The question here is the biaxial strain in the (001) plane at which the in-plane stress of TaNbO5 (Pmn2_1) comes to 3.09 GPa, within 0.70 GPa. It is answered by calculations with SevenNet-0 in SevenNet. Calculations can be done at -3, -1.5, +1.5 and +3 % and at no other setting.

Starting at −1.5 %, the result is −3.78 GPa. It is known that more stretching needs more tensile stress. With the current value too low, the search continues at +1.5 %, which yields 3.13 GPa. This meets the target. The setting +1.5 % gives 3.13 GPa, reached in two runs.